Among 12 crystals that contain germanium, I looked for one with a band gap of 3.4 eV within 0.1 eV, calculating the band gap with PBE+rVV10L in VASP for one candidate at a time. From earlier calculations, I compiled the volume per atom of all candidates, as listed below.

```
candidate    structure  volume per atom (Å³)
SiGe       zinc blende                 21.95
GeSn3O8           C2/m                 11.74
ZnGeAs2          I-42d                 23.18
WSiGe             I4mm                 14.47
Zr3Ge4Sn         P-43m                 29.42
Si5Ge3            P3m1                 21.49
Si5GeN8          F-43m                  8.66
Si3GeO8           C2/m                  8.38
ZnGeAs2          P-4m2                 23.18
Hf2GeSnO8         Cmm2                 11.83
Si2GeSnO8         Cmm2                  9.44
Zr2SiGe         Pmn2_1                 18.28
```

The choice of candidates was guided by earlier results for crystals that contain germanium, in which a larger volume per atom was mostly accompanied by a smaller band gap.

My first calculation was for SiGe, giving 0.5 eV.

The result lies below the target, which calls for a smaller volume per atom. I took Si3GeO8, at 8.38 Å³, and its calculation gave 3.6 eV.

A linear estimate from the last two results places the target near a volume per atom of 9.26 Å³. The nearest remaining candidate is Si2GeSnO8, with 9.44 Å³, which gave 2.2 eV.

Since the result is below the target, the next candidate was Si5GeN8, with a smaller volume per atom of 8.66 Å³. This gave 3.4 eV.

This matches the target of 3.4 eV within the tolerance, so the search ended here after four runs.